Using PBE in CP2K, we calculate the effective electron mass of 12 crystals that contain selenium one by one until a value of 0.18 mₑ, within 0.03 mₑ, is found. Earlier calculations provide the band gap for every candidate. These values are collected below.

```
candidate          band gap (eV)
Cd2SeSO8 (Amm2)            1.875
CaZrSeO2 (P4/mmm)          1.790
Tl3AsSe2S (Cm)             0.858
Zn2Cd2Se3S (Pm)            0.810
Pb3TeSeS (P3m1)            0.397
Zn5Te2SeS2 (Imm2)          0.980
GeSnSe4 (I-4)              1.423
Ge2Se3S (C2)               1.615
Zn5Te3Se2 (R3m)            0.474
Cs5NaSe3 (P-62m)           1.134
Sc2GeSe4 (I-4m2)           0.499
Rb2Pd3Se4 (Fddd)           0.884
```

The choice of the next candidate follows a tendency seen in earlier results for crystals that contain selenium, where a larger band gap mostly goes with a larger effective electron mass.

The first candidate is Zn5Te3Se2, with an effective electron mass of 0.07 mₑ. This is too low, so a crystal with a larger band gap comes next: Zn2Cd2Se3S, whose band gap is 0.810 eV. It gives 0.08 mₑ. Because this is too low, the search moves to Zn5Te2SeS2, a crystal with a larger band gap of 0.980 eV. Its result is 0.10 mₑ. A linear estimate from the last two results places the target near a band gap of 1.660 eV. The closest remaining candidate is Ge2Se3S (1.615 eV), which yields 0.83 mₑ. From the last two results, a linear estimate suggests a band gap of about 1.050 eV. We therefore calculate Cs5NaSe3, whose band gap of 1.134 eV is the closest left, and obtain 0.30 mₑ. The search ends here without a match for the target of 0.18 mₑ. The results obtained so far, read alongside the guiding rule, indicate that the wanted crystal should have a band gap between 0.980 eV and 1.134 eV. No candidate that remains untried has a band gap in this interval. Of the crystals computed, Zn5Te2SeS2 came closest, with a value of 0.10 mₑ.